Si4SnC5 (I-4m2): pressure needed for a given mean nearest-neighbour distance

At which pressure does Si4SnC5 (I-4m2) have a mean nearest-neighbour distance of 1.9028 Å? Tolerance 0.0020 Å. Runs use PBE in CP2K 2026.2. Settings are limited to 0, 5, 10 and 15 GPa. Other values cannot be run.

Initial setting 0 GPa. Got 1.9345 Å. So far the value is too high. We know that pressure usually brings the atoms closer together. That points to 10 GPa, which gives 1.9039 Å. This is within the tolerance of the target. The search ends.